The question is at which strain along [100] under uniaxial stress the transverse strain of ReMoS4 (Pm) reaches -0.230 %, within 0.020 %. This can be answered with calculations using PBE+D3(BJ) in VASP 6.6.1. Of all the settings one might want, only -1, -0.5, +0.5 and +1 % can actually be computed.

The first run, at -1 %, gives 0.236 %. The value so far is too high. Since a crystal that is stretched in one direction usually shrinks across it, the next setting to try is +0.5 %, which gives -0.116 %. Fitting a straight line to the last two runs gives roughly +0.99 %. Taking the nearest available setting, +1 %, the result is -0.235 %. That is within the tolerance, so +1 % is the answer, with a value of -0.235 %. The search took three runs.